At which biaxial strain in the (100) plane does the mean nearest-neighbour distance of RbYCdN2 (P222) reach 2.499 Å, within 0.003 Å? Calculations with PBEsol in VASP answer this. Calculations are available only at the following settings: -2.4, -1.2, 0, +1.2 and +2.4 %.

The search begins at 0 %, with a result of 2.473 Å.

The value so far is too low. Since stretching a crystal usually moves its atoms apart, the next run moves to +1.2 %, which gives 2.487 Å.

Drawing a straight line through the last two results puts the target near +2.2 %. At the nearest setting, +2.4 %, the result is 2.501 Å.

With this value inside the tolerance, no further runs are needed.